TaWMo2Se8 (Cm), density. Want 8.218 g/cm³, within 0.007 g/cm³. Will scan strain along [010] under uniaxial stress. LDA calculations in SIESTA. Settings are limited to 0, +0.75, +1.5 and +2.25 %. Other values cannot be run.

Initial setting +1.5 %. Got 8.205 g/cm³. The result is too low. From physics, stretching a crystal usually lowers its density. So the search goes to 0 %. It gives 8.280 g/cm³. The target sits between 0 % and +1.5 %. So +0.75 % next. Value: 8.241 g/cm³. None of the settings gives a result within the tolerance. The target, 8.218 g/cm³, lies between the results of the neighbours +0.75 % and +1.5 %. +1.5 % is nearest, with 8.205 g/cm³. A straight line between them gives about +1.23 % at the target.